Pressure needed to reach a target minimum optical phonon frequency in Al2Ga (I4/mmm)

At which pressure does the minimum optical phonon frequency of Al2Ga (I4/mmm) reach 95.7 cm⁻¹, within 2.0 cm⁻¹? This is answered here by calculations with PBEsol in VASP. The runs were limited to 0, 2.5, 5 and 7.5 GPa, and any answer has to be chosen from among these settings.

The search starts at 0 GPa, and the value there is 84.1 cm⁻¹. Run one used an extreme setting and fell short of the target. With only one direction left to try, 5 GPa came next and gave 106.3 cm⁻¹. A straight line through the last two runs reaches the target at about 2.6 GPa. The nearest available setting is 2.5 GPa, which gives 95.5 cm⁻¹. The value is within the tolerance, which completes the search after three runs.